# Crystals that contain zirconium: selection by phonon-limited resistivity at 300 K

Among 11 crystals that contain zirconium, we look for one with a phonon-limited resistivity at 300 K of 26.5 μΩ cm ± 2.0 μΩ cm. Candidates are calculated one by one with r2SCAN in the unnamed code.

Table: Drude plasma energy for each candidate, from earlier calculations.

```
candidate,structure,Drude plasma energy (eV)
Zr3CN2,Immm,6.81
ZrTa2NbSi2,Fmm2,3.91
ZrMoN2,P-6m2,2.79
ZrHfTa2Si2,Fmm2,4.05
ZrNb2C3,P-3m1,5.39
ZrTiSi3Ge,C2,5.34
Zr3C2,P-3m1,3.43
ZrB,rock salt,6.96
ZrMoSi,Fmmm,3.59
Zr3C2N,P-3m1,5.17
ZrCu2Si2,I4/mmm,2.95
```

In earlier results for crystals that contain zirconium, Drude plasma energies and phonon-limited resistivities at 300 K mostly move in opposite directions. A higher Drude plasma energy thus suggests a lower phonon-limited resistivity at 300 K.

The search starts with Zr3C2N, which gives 12.3 μΩ cm. Since the value is too low, the next candidate has a lower Drude plasma energy: ZrHfTa2Si2, with 4.05 eV. Result: 27.1 μΩ cm. This matches the target of 26.5 μΩ cm, so this crystal is the one sought. The search ends after two runs.